Question: which of 9 crystals of space group C2 has a formation energy of -2.204 eV/atom, within 0.040 eV/atom? The formation energy is calculated with PBEsol in VASP 6.6.1, one candidate at a time.

From earlier calculations, the volume per atom is known for every candidate. It is listed below.

```
candidate,volume per atom (Å³)
Mg2ZnCdW4O16,11.4
Al2Ga2GeSb2Te,27.7
BPS2O2,14.9
Ga2In8As8PN,25.2
V2MnCuS7,19.4
ZnGa2Se2S2,22.0
AlGaAg2Se2S2,22.4
Al2Cu2Te3S,24.4
Zn3SiGe2P6,19.3
```

Earlier data on crystals of space group C2 help here. Those with a larger volume per atom tend to have a higher formation energy. So the volume per atom points to the next candidate.

The first candidate is AlGaAg2Se2S2. Its formation energy comes out at -0.561 eV/atom.

Since the result is too high, the next candidate has a smaller volume per atom. This is Mg2ZnCdW4O16, with 11.4 Å³. Its result: -2.227 eV/atom.

Mg2ZnCdW4O16 gives -2.227 eV/atom. This meets the target of -2.204 eV/atom. The search took two runs.